### Exercise: finding a target bulk modulus among crystals that contain magnesium

Using the unnamed code with PBE, we calculate the bulk modulus of 13 crystals that contain magnesium, one at a time, looking for a value of 31.72 GPa within 5.00 GPa. From previous calculations we already know the mean nearest-neighbour distance of each candidate. These values are collected in the following table.

| candidate | structure | mean nearest-neighbour distance (Å) |
|---|---|---|
| MgSiN2 | P3m1 | 1.793 |
| Li2MgAg | Pmma | 2.804 |
| MgB2 | P6/mmm | 2.018 |
| MgTl2As2 | R-3m | 2.853 |
| La2MgZn | P4/mmm | 3.343 |
| MgCo2O4 | Pmmn | 1.927 |
| Mg2ZrTiS6 | R3 | 2.477 |
| Mg2SiSnN4 | I-4 | 1.898 |
| Mg6Zn2PN | P4/mmm | 2.414 |
| MgAgP | P-62m | 2.637 |
| MgCdS2 | P3m1 | 2.495 |
| Mg6Te2SeS3 | P31m | 2.537 |
| MgZn3Cd2Se3S3 | P31m | 2.474 |

Among crystals that contain magnesium, a larger mean nearest-neighbour distance has mostly gone with a lower bulk modulus in earlier results. This helps us decide which candidate to try. Our first candidate, MgCdS2, gives 54.07 GPa. Since the value is too high, we try MgAgP, whose mean nearest-neighbour distance is larger at 2.637 Å. The result is 79.13 GPa. The result for MgAgP moved away from the target, against the rule of thumb, so the mean nearest-neighbour distance is not all that matters. The search continues. Since the value is too high, we try MgTl2As2, whose mean nearest-neighbour distance is larger at 2.853 Å. The result is 32.64 GPa. This is the crystal we were looking for, so the search stops here.